A search among crystals of space group P1 for a given band gap: progress report

Among 13 crystals of space group P1, we want one with a band gap of 1.68 eV, accepting a deviation of up to 0.20 eV. The candidates are run one by one with PBEsol in VASP. Earlier calculations already give the formation energy for every candidate. These values are collected here.

| candidate | formation energy (eV/atom) |
|---|---|
| ZnGa2CdCu2S6 | -0.6231 |
| LaYSiGeO7 | -2.9937 |
| ZnHg2SeS2 | -0.3623 |
| Li2Sb2Se3S | -0.6719 |
| ZrHf2Si3O12 | -3.0877 |
| NaLiLa2Hf4O12 | -3.3922 |
| Sc4AlGa2BN8 | -1.1873 |
| B3PC6N2 | -0.0021 |
| KBa2Na3Sn2O8 | -1.8598 |
| Al4Cu4Te3SeS4 | -0.5568 |
| Ga6In2SbAsP6 | -0.2840 |
| Ni2PtRuSi2Ge2 | -0.5233 |
| Si3GeAs4O2 | -0.6156 |

We let earlier results guide the search. For crystals of space group P1, those with a higher formation energy have mostly shown a smaller band gap.

For the first candidate, ZnHg2SeS2, the result is 0.00 eV. This falls short of the target. A candidate with a lower formation energy is needed, and KBa2Na3Sn2O8, with a formation energy of -1.8598 eV/atom, gives 1.52 eV. This crystal is the one we were looking for, so the search stops here.